## Locating a chosen bulk modulus among crystals of three elements

Calculations with SevenNet-0, carried out in SevenNet for one candidate after another, are used to find which of 12 crystals of three elements has a bulk modulus of 132 GPa within 5 GPa. Each candidate has a mean nearest-neighbour distance known from earlier calculations. These values appear in the following table.

```json
[
  {"candidate": "TiSiC2 (P-4m2)", "mean nearest-neighbour distance (Å)": 1.943},
  {"candidate": "NaInO (P4/mmm)", "mean nearest-neighbour distance (Å)": 2.330},
  {"candidate": "Al5InAs6 (Pmm2)", "mean nearest-neighbour distance (Å)": 2.492},
  {"candidate": "CsCdBr3 (cubic perovskite)", "mean nearest-neighbour distance (Å)": 3.041},
  {"candidate": "Sc3InN4 (R-3m)", "mean nearest-neighbour distance (Å)": 2.263},
  {"candidate": "CaPbS2 (R-3m)", "mean nearest-neighbour distance (Å)": 2.908},
  {"candidate": "Zr2SeC (P6_3/mmc)", "mean nearest-neighbour distance (Å)": 2.469},
  {"candidate": "Ni2RuSi6 (P-3m1)", "mean nearest-neighbour distance (Å)": 2.355},
  {"candidate": "PdPt3Si4 (P2_1/m)", "mean nearest-neighbour distance (Å)": 2.446},
  {"candidate": "NiAg2Sn (Pm)", "mean nearest-neighbour distance (Å)": 2.668},
  {"candidate": "Co3NiPt (P3m1)", "mean nearest-neighbour distance (Å)": 2.376},
  {"candidate": "SrEuSe2 (P4/mmm)", "mean nearest-neighbour distance (Å)": 3.120}
]
```

Earlier results for crystals of three elements show that those with a larger mean nearest-neighbour distance mostly have a lower bulk modulus. This trend guides the choice of candidates. The first candidate is TiSiC2, whose bulk modulus comes out at 190 GPa. Being too high, the value points to a larger mean nearest-neighbour distance. Accordingly, Sc3InN4 (2.263 Å) is calculated next, giving 177 GPa. Above the target as it is, this result calls for a crystal with a larger mean nearest-neighbour distance. The choice falls on Al5InAs6, with 2.492 Å, which gives 62 GPa. Drawing a straight line through the last two points, one expects the target at a mean nearest-neighbour distance of roughly 2.353 Å. The nearest remaining crystal is Ni2RuSi6, with 2.355 Å, which yields 152 GPa. Fitting a straight line to the last two results gives about 2.385 Å as the mean nearest-neighbour distance for the target. With 2.376 Å, Co3NiPt is the nearest candidate left, and it comes out at 180 GPa. Against expectation, the calculation for Co3NiPt leads away from the target. Since the mean nearest-neighbour distance does not account for everything, more candidates have to be tried. Being too high, the value points to a larger mean nearest-neighbour distance. Accordingly, Zr2SeC (2.469 Å) is calculated next, giving 134 GPa. This crystal is the one sought, and the search ends after six runs.